The task is to find the biaxial strain in the (001) plane that gives GaInO3 (C2/m) a band gap of 1.80 eV within 0.01 eV. Each run is a PBEsol calculation in Quantum ESPRESSO 7.5. Only -3, -1.5, 0, +1.5 and +3 % are available as settings for the runs.

I started at -1.5 %, which gives 1.76 eV. This falls short of the target. A second run at +1.5 % is needed to see which way to move, and it gives 1.41 eV. The direction was wrong. A run on the other side, at -3 %, gives 1.79 eV. That meets the target within the tolerance, and the search ends there.